The goal is the share of Zn replaced by Mg that brings the Debye temperature of Zn3CdTe2Se2 (Cmm2) to 217.2 K, within 0.9 K. We calculate with PBE in VASP 6.6.1. For this question, the data set offers runs at 0, 33.3, 66.7 and 100 % and nowhere else.

A first run at 33.3 % returns 208.9 K.

The value lies below the target. A single run cannot tell the direction, so we try 66.7 % next and obtain 202.9 K.

That step points the wrong way, so we try 0 %, on the other side, and obtain 217.6 K.

The target, 217.2 K, is reached within the tolerance, and the search stops.